### The ionisation energy of films that contain antimony and the search for a set value

The task: find, among 11 films that contain antimony, one with an ionisation energy of 5.51 eV, to within 0.07 eV. Each candidate is calculated separately with PBEsol in VASP 6.6.1. Each candidate's band gap has been calculated before. The values are listed below.

| candidate | crystal structure | film | band gap (eV) |
|---|---|---|---|
| NaLiSb2Se4(010) | Cm | 14.3 Å | 0.331 |
| AlGa2Sb2As(100) | Imm2 | 8.5 Å | 0.474 |
| ScGe2SbTe5(010) | Cm | 11.9 Å | 0.803 |
| Sb2O3(001) | Pccn | 8.1 Å | 2.107 |
| Al4GaSb2P3(11-20) | R3m | 4.1 Å | 1.663 |
| AlIn2Sb3(100) | I-4m2 | 4.5 Å | 1.046 |
| Al6Sb3AsP2(010) | Cm | 18.6 Å | 0.335 |
| BiSbSe3(010) | Cc | 14.9 Å | 0.655 |
| InAlSb2(110) | I-42d | 4.5 Å | 1.207 |
| K3Sb(0001) | P6_3/mmc | 10.7 Å | 0.549 |
| Ca2SbBr(11-20) | P-6m2 | 7.9 Å | 1.125 |

Earlier results for films that contain antimony give a useful rule. A larger band gap mostly comes with a higher ionisation energy. So the band gap guides the choice.

First candidate: Al6Sb3AsP2(010). Result: 4.75 eV. Too low. We move to a larger band gap and pick ScGe2SbTe5(010), whose band gap is 0.803 eV. This gives 4.74 eV. For ScGe2SbTe5(010), the value moved the wrong way. The band gap alone does not decide the result. We continue. Since the result is too low, we choose a crystal with a larger band gap. This is Ca2SbBr(11-20), at 1.125 eV. Its result is 3.87 eV. This is further from the target, not closer. So band gap does not explain everything. The search continues after Ca2SbBr(11-20). Since the result is too low, we choose a crystal with a larger band gap. This is Al4GaSb2P3(11-20), at 1.663 eV. Its result is 5.51 eV. This crystal meets the target of 5.51 eV. The search ends after four runs.